Which of 9 films that contain silicon has a work function of 4.50 eV, within 0.03 eV? We calculate the work function with r2SCAN in the unnamed code, one candidate at a time.

The following table shows the mean nearest-neighbour distance for all candidates, known from earlier calculations.

| candidate | crystal structure | film | mean nearest-neighbour distance (Å) |
|---|---|---|---|
| CoNi2IrSi6Ge2(11-20) | – | 8 Å, Ir at the surface | 2.34 |
| Nb3Si3GeAs2(100) | – | 10 Å, Ge at the surface | 2.57 |
| CoAuSi2(100) | Pmn2_1 | 3.5 Å | 2.22 |
| TiNbSi4(010) | Amm2 | 3.5 Å | 2.43 |
| Si3C(11-20) | R3m | 13.2 Å | 2.00 |
| W2SiC(11-20) | P-6m2 | 10.4 Å | 2.22 |
| W2Si3Ge(010) | Amm2 | 4.6 Å | 2.53 |
| HfTa2Si6(001) | C222 | 19.9 Å | 2.58 |
| BaSi2(11-20) | CdI2 type | 6.1 Å | 2.77 |

Earlier results for films that contain silicon show that those with a larger mean nearest-neighbour distance mostly have a smaller work function. We use this to guide the choice.

For Si3C(11-20), our first candidate, the calculation gives 4.80 eV.

We need a lower result, which points to a larger mean nearest-neighbour distance. CoAuSi2(100), with 2.22 Å, gives 4.78 eV.

The result is above the target. We therefore pick a crystal with a larger mean nearest-neighbour distance, TiNbSi4(010) (2.43 Å), and get 4.71 eV.

The value is too high, so we choose Nb3Si3GeAs2(100), which has a larger mean nearest-neighbour distance of 2.57 Å. The calculation gives 4.52 eV.

This lies within the tolerance of the target, so we have found our crystal.